Among 13 films with (001) faces, we look for one with a density of states near the Fermi level of 1.18 states/eV per atom, within 0.06 states/eV per atom. The density of states near the Fermi level is calculated for one candidate at a time with PBEsol in Quantum ESPRESSO. Here is the mean nearest-neighbour distance for each candidate, as found in earlier calculations.

| candidate | crystal structure | film | mean nearest-neighbour distance (Å) |
|---|---|---|---|
| MnAl2ReSn2(001) | P-4m2 | 6.1 Å | 2.665 |
| TiNi2Si3(001) | – | 8 Å, Ti at the surface | 2.322 |
| MoO2(001) | Fd-3m | 6.1 Å | 1.952 |
| La(001) | fcc | 10.2 Å | 3.547 |
| Nb(001) | bcc | 11.4 Å | 2.768 |
| CoCu(001) | Pmmn | 15.0 Å | 2.419 |
| RhRu2(001) | C2/m | 6.1 Å | 2.591 |
| CoNi2Si3(001) | – | 8 Å, Co at the surface | 2.243 |
| LaMg2Ni(001) | Cmcm | 4.1 Å | 2.689 |
| MnFe2Co2(001) | C2/m | 4.4 Å | 2.332 |
| Sr2CrO4(001) | I4/mmm | 12.6 Å | 2.087 |
| Ti(001) | fcc | 14.2 Å | 2.798 |
| LaC2(001) | I4/mmm | 13.1 Å | 1.711 |

The choice of candidates is guided by what earlier results show for films with (001) faces: a larger mean nearest-neighbour distance usually comes with a higher density of states near the Fermi level.

We start with LaC2(001). Its density of states near the Fermi level is 0.33 states/eV per atom. To bring the value up toward the target, we take CoCu(001), with a larger mean nearest-neighbour distance of 2.419 Å. Its result is 0.91 states/eV per atom. A straight line through the last two results puts the target at a mean nearest-neighbour distance of about 2.749 Å. Of the candidates left, Nb(001) comes nearest (2.768 Å), and it gives 1.20 states/eV per atom. That result lies within the tolerance, which makes this crystal the one being sought. The search ends after three runs.